This section searches 14 crystals that contain molybdenum for a minimum direct gap of 0.993 eV, within 0.080 eV. Calculations are done individually with CP2K 2026.2, using PBE. All calculations used geometries relaxed beforehand with PBE+D3(BJ). For all candidates the mean atomic mass is available in advance:

| candidate | structure | mean atomic mass (u) |
|---|---|---|
| TaMo2SbO11 | R3m | 44.71 |
| W3MoTe2Se6 | Pm | 114.71 |
| Mo2SeS3 | Pm | 61.18 |
| W2Mo2Te3S5 | Cm | 91.89 |
| ZrMoTeO8 | P3m1 | 40.25 |
| WMo3S8 | Pm | 60.68 |
| W3MoSe8 | P-6m2 | 106.60 |
| W2Mo2Se7S | P3m1 | 95.37 |
| WMo3S8 | Imm2 | 60.68 |
| WMo2S6 | Cm | 63.12 |
| MoTeSe | R3m | 100.84 |
| MoTeSe | P-6m2 | 100.84 |
| W3MoS8 | Imm2 | 75.33 |
| MoTeSe | P6_3mc | 100.84 |

The selection uses a trend from earlier results for crystals that contain molybdenum: where the mean atomic mass is higher, the minimum direct gap is mostly smaller. For TaMo2SbO11, the first candidate, the calculated minimum direct gap is 2.785 eV. The result exceeds the target. The next candidate has a higher mean atomic mass: W3MoSe8 (106.60 u), which gives 1.288 eV. Since the value is above the target, W3MoTe2Se6 is chosen next for its higher mean atomic mass of 114.71 u. It yields 0.954 eV. The result matches the target, which identifies this crystal as the one sought and ends the search.